# La4Zr3O12 (R-3): finding the biaxial strain in the (0001) plane that gives a chosen density

We seek the biaxial strain in the (0001) plane at which the density of La4Zr3O12 (R-3) comes to 6.38 g/cm³, within 0.01 g/cm³. Each run is a calculation with MACE-MPA-0 in MACE 0.3.16. Calculations can be run only at the settings -1, -0.5, 0, +0.5 and +1 %.

Starting at +1 %, we obtain 6.27 g/cm³. The value so far is too low. It is known that stretching a crystal usually lowers its density. The next setting is therefore +0.5 %, on the side this points to. It gives 6.30 g/cm³. By a linear estimate, the target lies at about −0.83 %. The closest setting we can use is −1 %, which gives 6.38 g/cm³. This lies within the tolerance. The search ends here.